Protocol: setting the lattice parameter a of AlSb (zinc blende) through the share of Sb replaced by As

At which share of Sb replaced by As does the lattice parameter a of AlSb (zinc blende) reach 5.73 Å, within 0.02 Å? This is answered by calculations with PET-OMAD-S in UPET. We can perform runs at 0, 25, 50, 75 and 100 %, but at no other settings.

Starting at 100 %, the result is 5.68 Å. The starting setting was the most extreme one available, and the value it produced was too low. It follows that the answer must lie among the settings on one side only. The next step therefore takes 50 %, with the result 5.92 Å. The target lies between the results at 50 % and 100 %, so the next run is at 75 %, between the two. It gives 5.80 Å. Settings 75 % and 100 % are adjacent, and their results enclose the target of 5.73 Å. Both miss it by more than the tolerance. The best available choice is 100 %, which gives 5.68 Å. A straight line between the two points crosses the target near 90 %.